We search among 12 crystals of space group C2/m for one with a band gap of 2.78 eV within 0.10 eV, computing one candidate at a time with PBE in VASP 6.6.1.

We take the formation energy of each candidate from earlier calculations and collect it in the table below.

```
candidate,formation energy (eV/atom)
HfNbN2,-1.4202
Mg6ZnCdSe8,-1.0236
Mg4ZnO5,-2.4461
Mg9Zn2CdO12,-2.3231
V4Ag2O11,-1.9385
La4PClO4,-2.9581
Na2Al3AgO6,-2.2768
YSc2AlN4,-1.5285
CoNi3Pt2,-0.0503
ScHf3Al2Ga2,-0.3816
SiGeSn2O8,-1.7870
Fe7Ni,0.0066
```

Among crystals of space group C2/m, a higher formation energy has mostly gone together with a smaller band gap in earlier results, and the search makes use of this.

1. Candidate one is CoNi3Pt2, which yields 0.00 eV.
2. This is too low, so we take a crystal with a lower formation energy next: Mg9Zn2CdO12, whose formation energy is -2.3231 eV/atom. It gives 2.76 eV.

That is within the tolerance, so the search has found its crystal.